The aim was to find which of 11 crystals of three elements had a band gap of 0.9 eV, within 0.2 eV. The band gap was calculated for one candidate at a time with LDA in GPAW. The geometries came from an earlier relaxation with PBE.

The mean atomic mass of each candidate was already known and is listed below.

| candidate | mean atomic mass (u) |
|---|---|
| HfSiO4 (I4_1/amd) | 45.10 |
| Ag2IBr (Imma) | 105.64 |
| Si3GeO8 (C2/m) | 23.74 |
| SiGeO4 (I-4) | 27.45 |
| HgZnTe2 (R3m) | 130.29 |
| Ge2SnS3 (Cm) | 60.02 |
| Zn5BeO6 (P31m) | 35.99 |
| Ga5InN6 (Pm) | 45.62 |
| HfPtGe2 (Pmn2_1) | 129.71 |
| Ga4Sb3As (P-4m2) | 89.89 |
| Al3SbAs2 (Cm) | 58.76 |

The choice of candidates followed a trend seen in earlier results for crystals of three elements: where the mean atomic mass was higher, the band gap was mostly smaller.

The first candidate was Al3SbAs2, with a calculated band gap of 0.5 eV. The result lay below the target. The next candidate, Ga5InN6, had a lower mean atomic mass (45.62 u) and gave 1.0 eV. With this result inside the tolerance, the crystal was identified and no further candidates were examined. The search used two runs.